For CoRh7Ru6 (P3m1), what biaxial strain in the (0001) plane gives an in-plane stress of -7.2 GPa within 1.0 GPa? Calculations with MACE-MPA-0, done in MACE 0.3.16, will tell us. The available settings are -2, -1, +1 and +2 %. Any answer therefore has to be one of these values.

The first run, at -2 %, gives -14.9 GPa. The result so far is too low. Since more stretching needs more tensile stress, the next setting should lie on the side that corrects this, so we ran -1 %, which gave -7.0 GPa. This meets the target within the tolerance, and the search stops here. All together, two runs were made.